# Tuning the volume per atom of Rb2AgBiBr6 (Fm-3m) through the strain along [111] under uniaxial stress

The question is at which strain along [111] under uniaxial stress the volume per atom of Rb2AgBiBr6 (Fm-3m) reaches 35.690 Å³, within 0.020 Å³. It is answered by r2SCAN calculations in VASP. No settings other than -2, -1, 0, +1 and +2 % are accessible for the runs.

A first run at 0 % gives 35.867 Å³.

Because stretching a crystal usually gives it more volume, a value that is too high indicates on which side the next setting should lie. The setting −2 % was taken and yielded 35.696 Å³.

With this, the target of 35.690 Å³ is met within the tolerance, and the search is ended.